# Finding a crystal with a chosen band gap among crystals of three elements

The target is a band gap of 2.0 eV, within 0.2 eV. The candidates are 12 crystals of three elements. One candidate at a time is calculated with HSEsol in VASP 6.6.1. Before these calculations, all structures were relaxed with r2SCAN. For each candidate, the mean atomic mass is known in advance:

| candidate | structure | mean atomic mass (u) |
|---|---|---|
| Ge3Te2Se | I4/mmm | 92.0 |
| Zr3TiO8 | Amm2 | 37.5 |
| ZrTiO4 | P2_1/m | 33.8 |
| Mg2Cd3O5 | Imm2 | 46.6 |
| AlInP2 | P-4m2 | 50.9 |
| CaSn2Sb2 | P-3m1 | 104.2 |
| Si3Ge2C | Cmc2_1 | 40.3 |
| Pb3BiN | Pm-3m | 168.9 |
| GaBP2 | R3m | 35.6 |
| AlCuS2 | I-42d | 38.7 |
| ZrGaAu | half-Heusler | 119.3 |
| CoAsS | Pmn2_1 | 55.3 |

Among crystals of three elements, a higher mean atomic mass mostly goes with a smaller band gap. This rule comes from earlier results. It is used to pick the next candidate. The search starts with Ge3Te2Se. The result is 0.4 eV. This is below the target. The next candidate should have a lower mean atomic mass. The choice is AlInP2 (50.9 u), which gives 2.1 eV. This crystal meets the target of 2.0 eV. The search ends here.